For ZnHgSeS (R3m), the strain normal to the plane should come to 0.4 %, within 0.1 %, and the task is to find the biaxial strain in the (0001) plane that does this. Calculations are made with PBEsol in VASP. The setup allows runs at -1, -0.5, +0.5 and +1 %, with no settings in between or beyond these.

I start at +1 %, which gives −0.8 %. The value so far is too low. Since a crystal that is stretched in a plane usually gets thinner across it, the next run moves to −0.5 %, which gives 0.4 %. With this result inside the tolerance, the search is complete after two runs.